**Screening of crystals that contain zinc for a given band gap**

This search aims to identify, among 12 crystals that contain zinc, one whose band gap equals 1.7 eV within 0.2 eV. The band gap of each candidate is computed individually with MGGAC in VASP 6.6.1. Prior to these calculations, the structures had been relaxed with r2SCAN. Values of mean atomic mass, already available for each candidate, are as follows.

<table>
<tr><th>candidate</th><th>structure</th><th>mean atomic mass (u)</th></tr>
<tr><td>Zn4SiGe3As8</td><td>C2</td><td>69</td></tr>
<tr><td>ZnSnAs2</td><td>P-4m2</td><td>83</td></tr>
<tr><td>ZnAlAsS</td><td>R3m</td><td>50</td></tr>
<tr><td>HfZn2SiO6</td><td>R3</td><td>43</td></tr>
<tr><td>Zn2AlAgS4</td><td>I-42m</td><td>49</td></tr>
<tr><td>Zn2SiGeAs4</td><td>Ama2</td><td>66</td></tr>
<tr><td>Zn4BeSe5</td><td>I-4</td><td>67</td></tr>
<tr><td>Zn2SiSnO6</td><td>R3</td><td>37</td></tr>
<tr><td>ZnAu2SiS4</td><td>Pmn2_1</td><td>77</td></tr>
<tr><td>Li2ZnSiS4</td><td>Pmn2_1</td><td>29</td></tr>
<tr><td>ZnSiSbAs</td><td>I2_12_12_1</td><td>73</td></tr>
<tr><td>ZnSiAs2</td><td>I-42d</td><td>61</td></tr>
</table>

For crystals that contain zinc, the band gap is mostly smaller where the mean atomic mass is higher, according to earlier results. This relation informs the selection.

Beginning with ZnAlAsS, the calculation yields a band gap of 2.5 eV. As the value is too high, a candidate with a higher mean atomic mass is selected, namely ZnSiAs2, with 61 u. Its result is 1.8 eV. This crystal is therefore the one sought, and the search ends here.